Determination of the pressure giving a set lattice thermal conductivity at 300 K for P3N5 (Imm2)

For P3N5 (Imm2), which pressure gives a lattice thermal conductivity at 300 K of 101 W/(m K) within 2 W/(m K)? Calculations with r2SCAN in VASP decide. Only the settings 0, 4, 8 and 16 GPa are available for calculation.

Starting at 0 GPa: 89 W/(m K). The starting setting was at one end of the range, and it fell short. Hence only settings on the opposite side are left, and 4 GPa is tried next, giving 100 W/(m K). 100 W/(m K) at 4 GPa is within the tolerance. Search finished after two runs.